Target lattice parameter c of PtSi (Pnma): determination of the share of Si replaced by Sn

Target: a lattice parameter c of 5.996 Å for PtSi (Pnma), within 0.008 Å, set by share of Si replaced by Sn. Runs use r2SCAN in the unnamed code. Calculations are available only at 0, 6.25, 12.5 and 25 %.

First run: 6.25 %, with 5.979 Å. Too low. One run gives no direction, so a second is made at 0 %: 5.943 Å. Turning to the other side, a run at 12.5 % gives 6.020 Å. Between the neighbouring settings 6.25 % and 12.5 %, the results pass the target 5.996 Å without either coming within the tolerance. Setting 6.25 % comes closest, with 5.979 Å. By linear interpolation the target would be reached at about 8.8 %.

All runs described above, in order of execution:

| share replaced (%) | c (Å) |
|---|---|
| 6.25 | 5.979 |
| 0 | 5.943 |
| 12.5 | 6.020 |